Question: at which share of As replaced by P does the density of TaAs (I4_1md) reach 12.11 g/cm³, within 0.05 g/cm³? I answer it with PBE calculations in the unnamed plane-wave code. Runs are possible at 0, 25, 50, 75 and 100 % only, so I have to work with those points.

Run 1, at 50 %, gives 11.61 g/cm³.
That is too low, and one run does not tell me which way to move, so I try 25 % next. It gives 11.85 g/cm³.
That moved the right way but not far enough, so I go further, to 0 %. It gives 12.08 g/cm³.
That is within the tolerance, so I stop here after three runs.

All runs described above are listed below in the order I made them.

| share replaced (%) | density (g/cm³) |
|---|---|
| 50 | 11.61 |
| 25 | 11.85 |
| 0 | 12.08 |